## Finding the right pressure for a target lattice parameter a in SrZrAl2O6 (P4/mmm)

Using PBE in VASP 6.6.1, I looked for the pressure at which the lattice parameter a of SrZrAl2O6 (P4/mmm) equals 3.6714 Å to within 0.0020 Å. The settings available to me were limited to 0, 2, 4, 6 and 8 GPa.

My first run, at 0 GPa, gives 3.7165 Å.

So far the value was too high. It is well established that pressure usually shortens the lattice parameters, so the next setting to try was 2 GPa, and it gave 3.7042 Å.

The linear estimate from the last two runs is about 7.3 GPa. The nearest setting I can use is 8 GPa, which gives 3.6706 Å.

This is within the tolerance, so the search is over.

Here is the full record of those runs, in the order they were made.

| pressure (GPa) | a (Å) |
|---|---|
| 0 | 3.7165 |
| 2 | 3.7042 |
| 8 | 3.6706 |